**Finding the thickness of a film with (100) faces at which Al2AsP (Pmn2_1) reaches a wanted mean nearest-neighbour distance**

We look for the thickness of a film with (100) faces at which Al2AsP (Pmn2_1) has a mean nearest-neighbour distance of 2.3609 Å (to within 0.0010 Å), using MACE-MPA-0 in MACE 0.3.16. Runs can be performed at 3.9, 5.9, 7.9 and 9.9 Å, but not at any intermediate setting.

At 9.9 Å, the first result is 2.3657 Å.

The first run used an end setting of the range and gave a value that is too high, so only settings on one side remain. We therefore continue with 5.9 Å, which gives 2.3521 Å.

With the target between the values at 5.9 Å and 9.9 Å, we run at 7.9 Å and get 2.3614 Å.

That result meets the target of 2.3609 Å within the tolerance, and we stop after three runs.